Which of 14 films that contain magnesium reaches an ionisation energy of 8.029 eV, within 0.200 eV? To answer this, I computed the ionisation energy of one candidate at a time with HSE06@PBE in GPAW. All calculations start from structures that I relaxed previously with PBEsol.

The band gap of every candidate is known from earlier calculations and is given in the following table.

```
candidate        crystal structure                   film  band gap (eV)
Mg2Pt3O8(0001)                R-3m                  4.8 Å           3.41
MgZn2O3(010)                  Imm2                  4.8 Å           3.61
Sr2MgH6(10-10)                   –  9 Å, H at the surface           2.42
MgCdS2(110)                 P4/mmm                 15.9 Å           1.14
MgZnS2(11-20)                  R3m                  7.8 Å           3.99
MgGeO3(100)                   Pnma                  7.7 Å           3.67
Sr2MgB2S6(100)                C2/m                 14.5 Å           2.56
MgZnO2(11-20)                 R-3m                  7.5 Å           2.62
CaMg2Bi2(0001)               P-3m1                 22.8 Å           1.24
MgSiO3(100)                   C2/m                 20.7 Å           5.11
MgTa2O6(100)              P4_2/mnm                  7.1 Å           5.17
Mg3H2I2Cl2(100)                  –  7 Å, I at the surface           3.37
Mg3Zn2O5(010)                 Immm                  8.5 Å           4.20
MgWO4(001)                    P2/c                  4.9 Å           6.32
```

For films that contain magnesium, previous results indicate that the ionisation energy is mostly higher when the band gap is larger. This guided my selection.

1. The search opened with MgCdS2(110), which yielded 5.405 eV.
2. With the result too low, I selected Mg3H2I2Cl2(100), which has a larger band gap of 3.37 eV. It yielded 6.223 eV.
3. This is too low, so I turned to a crystal with a larger band gap: MgTa2O6(100), whose band gap is 5.17 eV. It gave 9.229 eV.
4. Drawing a straight line through the two most recent points, I expect the target at a band gap of roughly 4.45 eV. I therefore calculated Mg3Zn2O5(010), whose band gap of 4.20 eV is the closest left, and obtained 6.526 eV.
5. A straight line through the last two results puts the target at a band gap of about 4.74 eV. Of the remaining candidates, MgSiO3(100) comes closest, at 5.11 eV, and it gave 7.929 eV.

With this result inside the tolerance, I identified this crystal as the one sought.